We have 11 crystals of space group Cm that contain oxygen. We want one whose effective hole mass is 2.564 mₑ, give or take 0.070 mₑ. Candidates are calculated one by one with r2SCAN in the unnamed plane-wave code. Before these calculations, each crystal structure had been relaxed with PBEsol.

Below is the band gap for each candidate. These values come from earlier calculations.

```
candidate   band gap (eV)
Sc2In4O9             2.43
Sc5InO9              3.91
GaInO3               1.83
ZnSn5O6              1.00
Mg5ZnO6              3.31
LaScTa2O8            3.92
Zn4Cd3SnO8           0.91
AlInO3               2.43
LuScTa2O8            4.17
AlGaIn2O6            2.08
GdAl2GaO6            3.59
```

Earlier work on crystals of space group Cm that contain oxygen helps here. In those crystals, the effective hole mass mostly rises as the band gap rises. So we pick candidates accordingly.

We begin with GaInO3. It gives 1.754 mₑ. A larger band gap should bring the value up. So we try Sc2In4O9, at 2.43 eV. The result is 1.247 mₑ. Against the rule of thumb, Sc2In4O9 takes us further from the target. The band gap is clearly not the only factor. We keep going. A larger band gap should bring the value up. So we try LaScTa2O8, at 3.92 eV. The result is 4.204 mₑ. Drawing a straight line through the last two results suggests a band gap of about 3.09 eV. Next is Mg5ZnO6, which comes nearest with 3.31 eV. It returns 2.548 mₑ. The search ends here. This crystal is the one.